The question is which of 11 crystals that contain aluminium reaches a band gap of 2.4 eV, within 0.1 eV. We answer it by calculating one candidate after the other with vdW-DF-cx in SIESTA. The crystal structures used here had been relaxed beforehand with PBE+D3(BJ). For every candidate the mean atomic mass is known beforehand, and we list it below.

| candidate | structure | mean atomic mass (u) |
|---|---|---|
| AlGa3B2P6 | P-6m2 | 37 |
| AlB3P4 | Imm2 | 23 |
| AlB3N4 | Imm2 | 14 |
| AlInS3 | Cm | 48 |
| AlB5P6 | Amm2 | 22 |
| AlB7Sb8 | P-6m2 | 67 |
| Al3Ga5Se8 | P3m1 | 66 |
| Al2SiPbO6 | P-3m1 | 39 |
| Al3B3P2N4 | Amm2 | 19 |
| AlB7N8 | P-6m2 | 13 |
| AlBN2 | R3 | 16 |

To choose the next candidate, we use a trend seen in earlier results for crystals that contain aluminium: where the mean atomic mass is higher, the band gap is mostly smaller. Starting with AlBN2, we obtain 2.0 eV. Too low, then, and so the next candidate should have a lower mean atomic mass. We take AlB7N8 (13 u) and find 3.2 eV. Too high, then, and so the next candidate should have a higher mean atomic mass. We take AlB3N4 (14 u) and find 2.4 eV. The search is finished, since this crystal comes close enough to 2.4 eV. It took three runs.